Out of 10 crystals that contain caesium, we look for a crystal whose band gap comes to 3.20 eV, allowing 0.10 eV. Its band gap is computed candidate by candidate with PBE in CP2K 2026.2. It should be kept in mind that the geometries come from a prior relaxation with r2SCAN. We already have the mean atomic mass for all candidates, and it is listed below.

| candidate | structure | mean atomic mass (u) |
|---|---|---|
| CsRb3Au4 | Im-3m | 147 |
| Cs3CuS | P6_3/mmc | 99 |
| Cs3RbPt2Cl12 | P-4m2 | 72 |
| CsHg4As3 | P4/mmm | 145 |
| Cs2PtC2 | P-3m1 | 97 |
| Cs2SnCl6 | Fm-3m | 66 |
| Cs3TaO8 | I-42m | 59 |
| CsRbSr2Cl6 | Amm2 | 61 |
| CsTlCl3 | Fm-3m | 89 |
| CsI3 | Pnma | 128 |

In earlier results for crystals that contain caesium, a higher mean atomic mass has mostly been accompanied by a smaller band gap. We use this trend to decide which of the candidates to examine.

Taking CsRb3Au4 first, we obtain 0.25 eV. Since the value lies below the target, we turn to a crystal with a lower mean atomic mass, namely Cs3RbPt2Cl12 with 72 u, and obtain 1.93 eV. That result is too low, so a crystal with a lower mean atomic mass comes next: Cs3TaO8, whose mean atomic mass is 59 u. It gives 3.17 eV. Because this result meets the target of 3.20 eV within the tolerance, this crystal is the one the search was after.